### Selecting by minimum direct gap from a set of single layers

We look for a crystal with a minimum direct gap of 0.414 eV, give or take 0.100 eV, among 12 single layers. The calculations use LDA in VASP and are done for one candidate at a time.

For each candidate, the mean nearest-neighbour distance is available from earlier calculations, as listed here.

| candidate | mean nearest-neighbour distance (Å) |
|---|---|
| Sb2IBrO2 | 2.5485 |
| SnTe | 2.8838 |
| Ba2GeSnTe4 | 3.0118 |
| GaS | 2.3083 |
| GaN | 1.8231 |
| PtSe2 | 2.4881 |
| TiSeS | 2.4219 |
| GaP | 2.2222 |
| GaAs | 2.3107 |
| W2Se3S | 2.4506 |
| WO2 | 2.0277 |
| MgI2 | 2.8789 |

We can be guided by a trend seen before in single layers: those with a larger mean nearest-neighbour distance mostly have a smaller minimum direct gap. For the first candidate, Sb2IBrO2, we obtain a minimum direct gap of 1.930 eV. Since the value is too high, we look for a larger mean nearest-neighbour distance. Ba2GeSnTe4, at 3.0118 Å, gives 0.470 eV. Since this crystal meets the target, the search is finished after two runs.